Among 11 crystals of space group Cmmm, we want the one whose density of states near the Fermi level lies within 0.03 states/eV per atom of 0.82 states/eV per atom. We calculate the density of states near the Fermi level for one candidate at a time with r2SCAN+SOC, using the unnamed plane-wave code. From earlier calculations, the mean nearest-neighbour distance of each candidate is already known:

\begin{tabular}{lr}
\hline
candidate & mean nearest-neighbour distance (Å) \\
\hline
Zr3VC4 & 2.2495 \\
Zr3NbC4 & 2.3028 \\
TiMo & 2.6594 \\
Zr4CN3 & 2.2997 \\
NbRu & 2.7069 \\
V5Ir & 2.5397 \\
TiTaMo4 & 2.7144 \\
Hf2NbN & 2.1975 \\
V5Au & 2.4994 \\
V5Sn & 2.5507 \\
Zr3TaC4 & 2.2945 \\
\hline
\end{tabular}

Earlier results for crystals of space group Cmmm show that those with a larger mean nearest-neighbour distance mostly have a higher density of states near the Fermi level. We use this to guide the choice of the next candidate. The calculation for Zr3VC4, our first candidate, returns 0.33 states/eV per atom. To bring the value up toward the target, we try a larger mean nearest-neighbour distance. V5Ir, at 2.5397 Å, gives 0.72 states/eV per atom. The last two results, joined by a straight line, indicate a mean nearest-neighbour distance of about 2.6141 Å. The next candidate is therefore TiMo, whose mean nearest-neighbour distance of 2.6594 Å is closest, and the calculation gives 1.11 states/eV per atom. A straight line through the last two results suggests a mean nearest-neighbour distance near 2.5704 Å. V5Sn, at 2.5507 Å, is the nearest remaining candidate and yields 0.86 states/eV per atom. The search ends without a result. Its guiding rule points to a mean nearest-neighbour distance in the range 2.5397 Å to 2.5507 Å, but the list of untried candidates contains nothing in that range. For reference, the closest value obtained was 0.86 states/eV per atom, for V5Sn.